## Finding the biaxial strain in its plane that gives AlCl3 (single layer) the wanted mean nearest-neighbour distance

I want to find the biaxial strain in its plane at which AlCl3 (single layer) has a mean nearest-neighbour distance of 2.359 Å, to within 0.001 Å. The runs use PBE in VASP. The setup allows runs at 0, +1, +2 and +3 %, with no settings in between or beyond these.

I start at 0 %, which gives 2.344 Å.

So far the result is too low. It is known that stretching a crystal usually moves its atoms apart. That points to +1 % as the next setting, and it gives 2.351 Å.

From the last two runs, a linear estimate gives +2.1 %. The closest setting available is +2 %, and it gives 2.359 Å.

The result is within the tolerance, so no further runs are needed. The search took three runs in total.